**Adjusting the biaxial strain in the (110) plane until Y3Si6N11 (P4bm) has the required minimum direct gap**

Which biaxial strain in the (110) plane puts the minimum direct gap of Y3Si6N11 (P4bm) at 3.10 eV, within 0.01 eV? Calculations with PBEsol in VASP settle it. Runs are only available at -2.25, -1.5, -0.75 and 0 %.

The first run, at 0 %, gives 3.03 eV. -0.75 % comes next, because the first run sat at the limit of the settings and fell short, leaving only one side. It gives 3.06 eV. The last two runs, joined by a straight line, put the target near -1.75 %. The closest available, -1.5 %, gives 3.10 eV. Close enough to 3.10 eV, so that ends the search after three runs.